Thickness of a film with (001) faces as a handle on the mean nearest-neighbour distance of YNi (Pnma)

The goal is a mean nearest-neighbour distance of 2.61 Å, within 0.01 Å, for YNi (Pnma). The setting to adjust is the thickness of a film with (001) faces, and each run uses PBEsol in Quantum ESPRESSO. Keep in mind that calculations are possible at 5.4, 8.1, 10.8 and 13.5 Å only.

The first run, at 5.4 Å, gives 2.52 Å. Since the starting setting was an extreme one and its result came out too low, the search can only move in one direction. Trying 10.8 Å gives 2.59 Å. The last step went the right way but not far enough, so the next run is at 13.5 Å. It gives 2.61 Å. With this, the result is within the tolerance and we stop after three runs.